Finding the share of Se replaced by S at which CdSe (wurtzite) reaches a target lattice parameter a

The target for CdSe (wurtzite) is a lattice parameter a of 4.2765 Å, within 0.0090 Å. The setting to find is the share of Se replaced by S, and PBEsol calculations in the unnamed plane-wave code are used for it. Keep in mind that runs are restricted to 0, 16.7, 50, 83.3 and 100 %.

Run one is at 100 % and yields 4.1241 Å. Too low on the first run, at the edge of the range. Only one direction is left to search. With 50 %, the result is 4.2114 Å. A linear estimate from the last two points puts the target near 13 %. We run the closest available setting, 16.7 %, and get 4.2715 Å. That is within the tolerance, so the search stops here.